### Search among crystals of space group R-3 for a crystal with a prescribed band gap

The search concerned 12 crystals of space group R-3. A band gap of 1.104 eV, with a tolerance of 0.100 eV, was to be found, and the candidates were calculated one at a time at the PBEsol level with Quantum ESPRESSO. The crystal structures had been relaxed beforehand with PBE.

The mean atomic mass was available for every candidate in advance and is tabulated below.

| candidate | mean atomic mass (u) |
|---|---|
| MgSnB2O6 | 26 |
| Ba2CdB6O12 | 31 |
| SiSn3O8 | 43 |
| LiBiO3 | 53 |
| GaInS3 | 56 |
| CaSnB2O6 | 28 |
| CaPtB2O6 | 35 |
| ZnSnO3 | 46 |
| Ba2TaBiS6 | 86 |
| Ba2LaIrO6 | 70 |
| ZnGeO3 | 37 |
| ZnSiO3 | 28 |

Among crystals of space group R-3, a higher mean atomic mass has mostly been found together with a smaller band gap in earlier results. The choice of the next candidate is guided by this. The search was started with ZnSnO3. Its band gap was found to be 1.218 eV. A result above the target was obtained, so LiBiO3 was selected, having a higher mean atomic mass of 53 u. The calculation gave 1.071 eV. This crystal meets the tolerance and is recorded as the result of the search, which required two runs.